### Share of Zr replaced by Ti and the lattice parameter c of ZrTe (WC type)

The aim was to find the share of Zr replaced by Ti at which the lattice parameter c of ZrTe (WC type) reached 3.86 Å, within 0.01 Å. Each run was a PBE calculation in Quantum ESPRESSO. The calculations could be set up only at the following settings: 0, 5.56, 12.5 and 25 %.

The starting point was 5.56 %, where the value came out as 3.88 Å. The value exceeded the target, and one run alone gave no direction. A run at 0 % followed and gave 3.89 Å. From the last two runs, a linear estimate placed the target near 16.7 %. The closest setting that could be used was 12.5 %, where the value was 3.86 Å. The result matched the target of 3.86 Å within the tolerance, and no further runs were made.

All runs described above are listed below in the order in which they were carried out.

```
share replaced (%)  c (Å)
5.56                 3.88
0                    3.89
12.5                 3.86
```